To find the pressure at which TiCoSb (half-Heusler) attains a maximum zone-centre phonon frequency without LO shift of 292.1 cm⁻¹, within 1.0 cm⁻¹, we performed a series of PBEsol calculations with GPAW. Since runs are possible only at 0, 2, 4 and 8 GPa, the answer is restricted to these values.

Starting at 4 GPa, we obtain 280.2 cm⁻¹. This value is too low, and since a single run does not show in which direction to proceed, a second calculation was performed at 8 GPa, giving 291.7 cm⁻¹. The result is thus within the tolerance, and the search concluded after two runs in total.